Finding the pressure at which AlCoCu (Imma) reaches a target density

At which pressure does the density of AlCoCu (Imma) come to 6.877 g/cm³, within 0.020 g/cm³? This was determined from MACE-MPA-0 calculations in MACE. Within this study, runs can be made at 0, 4, 8 and 12 GPa and at no other setting.

At 0 GPa, the initial calculation yields 6.576 g/cm³. At this stage the result was too low. It is known that pressure raises the density, so 4 GPa was chosen next, giving 6.740 g/cm³.

The linear estimate from the last two runs is about 7.3 GPa. Choosing the nearest setting, 8 GPa, gives 6.889 g/cm³. This lies within the tolerance, and the search for 6.877 g/cm³ ended after three runs.

For completeness, the table below gives every run described above in chronological order.

| pressure (GPa) | density (g/cm³) |
|---|---|
| 0 | 6.576 |
| 4 | 6.740 |
| 8 | 6.889 |